The task is to locate the pressure for which the lattice parameter a of La2ScAlO6 (P4/mmm) equals 5.542 Å, with a tolerance of 0.004 Å. All runs use PBE in VASP. Because the runs were restricted to 0, 2, 4, 6 and 8 GPa, intermediate settings are not considered here.

For the first run, at 6 GPa, the value obtained is 5.483 Å. Given that pressure usually shortens the lattice parameters, and that the present value is too low, the setting 4 GPa follows. Its result is 5.501 Å. Drawing a straight line through the two most recent results puts the target near −0.6 GPa. The closest setting that can be used, 0 GPa, yields 5.541 Å. The result is close enough to the target value of 5.542 Å, so the search ends after three runs.